### A crystal with a chosen formation energy from among crystals of three elements

Which of 9 crystals of three elements has a formation energy of -0.64 eV/atom, within 0.03 eV/atom? We calculate the formation energy one candidate at a time with r2SCAN in the unnamed code. The table below lists the mean nearest-neighbour distance for every candidate, taken from earlier calculations.

```
candidate              mean nearest-neighbour distance (Å)
PtRhMo6 (Pm-3)                                        2.54
Ti5NbC3 (P31m)                                        2.12
TaNbO5 (Pmc2_1)                                       1.85
BaZn3Ga (I4mm)                                        2.79
CaCu2P2 (I4/mmm)                                      2.48
Al2In3As5 (Imm2)                                      2.51
LaZnAl (P-6m2)                                        2.87
ZrTa8Nb (P-1)                                         2.85
HfRhBi (half-Heusler)                                 2.76
```

Since earlier results for crystals of three elements mostly pair a larger mean nearest-neighbour distance with a higher formation energy, we choose candidates accordingly.

1. Ti5NbC3 comes first, and its formation energy is -0.73 eV/atom.
2. Since the value falls short, we try CaCu2P2, whose mean nearest-neighbour distance is larger at 2.48 Å. It gives -0.65 eV/atom.

This crystal fits the search, and no further candidates need to be checked.